### The electron affinity of films that contain magnesium and the choice of one crystal to match a target

Out of 11 films that contain magnesium, the aim was to find one with an electron affinity of 4.38 eV, allowing 0.09 eV. Candidates were calculated one after another with PW91 in GPAW 26.7.0. The structures used here had first been relaxed with a different method, PBE. The band gap of each candidate was already known from earlier calculations and is listed below.

| candidate | crystal structure | film | band gap (eV) |
|---|---|---|---|
| MgZn3Se2S2(11-20) | P3m1 | 4.0 Å | 3.1 |
| MgHf2O5(001) | Cmcm | 10.5 Å | 3.6 |
| MgCu2O3(100) | Pmmn | 8.1 Å | 0.2 |
| MgZnO2(010) | Pmc2_1 | 17.0 Å | 2.1 |
| MgBe3O4(010) | Cm | 5.7 Å | 4.0 |
| Mg2TeS(010) | Cm | 10.8 Å | 2.3 |
| MgTe(10-10) | wurtzite | 8.0 Å | 2.5 |
| MgSiN2(010) | Pna2_1 | 16.2 Å | 3.0 |
| MgZnCd2Te4(010) | Cm | 9.2 Å | 1.7 |
| Mg2SeS(11-20) | P3m1 | 8.3 Å | 3.1 |
| MgZnTe2(11-20) | P3m1 | 8.9 Å | 2.2 |

Earlier data on films that contain magnesium showed a larger band gap mostly paired with a smaller electron affinity. The next candidate was chosen with this in mind. We began with MgSiN2(010) and obtained 2.50 eV. Since the value was below the target, the search moved to a smaller band gap with MgZnCd2Te4(010), at 1.7 eV, which gave 3.76 eV. The value lay below the target, so the search moved to a smaller band gap. For MgCu2O3(100), with 0.2 eV, the calculation gave 4.43 eV. The result was within the tolerance of the target, which identified this crystal as the one sought.